**Selecting among crystals of space group R-3c that contain oxygen by minimum direct gap**

This memo describes a search among 8 crystals of space group R-3c that contain oxygen for a crystal whose minimum direct gap is 5.8 eV, within 0.1 eV. Each candidate is calculated in turn with PBE+U in VASP. Before these calculations, the structures were relaxed with PBE. The known mean atomic mass of all candidates is listed below.

```
candidate  mean atomic mass (u)
In2O3                      55.5
YAlO3                      32.8
NiCO3                      23.7
ScCoO3                     30.4
CoCO3                      23.8
Ga2O3                      37.5
Al2O3                      20.4
YFeO3                      38.5
```

The selection is guided by a trend seen in earlier results for crystals of space group R-3c that contain oxygen: a higher mean atomic mass mostly comes with a smaller minimum direct gap.

A first calculation for In2O3 gives a minimum direct gap of 1.0 eV.

Since the value is too low, the next choice is NiCO3, with a lower mean atomic mass of 23.7 u. The result is 4.0 eV.

This is too low, so the next candidate has a lower mean atomic mass: Al2O3, whose mean atomic mass is 20.4 u. It gives 5.8 eV.

This crystal meets the requirement, and the search ends here.